The task is to locate the share of Ti replaced by Ni for which the mean nearest-neighbour distance of YTiO3 (Pnma) equals 2.090 Å, with a tolerance of 0.004 Å. All runs use SevenNet-0 in SevenNet. Runs can be carried out at 0, 25, 50, 75 and 100 %, and at no other settings.

For the first run, at 50 %, the value obtained is 2.039 Å. This is below the target, and a single run does not show in which direction to move, so a second run is made at 25 %. It gives 2.063 Å.

Further along in the same direction, at 0 %, the calculation gives 2.089 Å, as the previous step was too short. The result is close enough to the target value of 2.090 Å, so the search ends after three runs.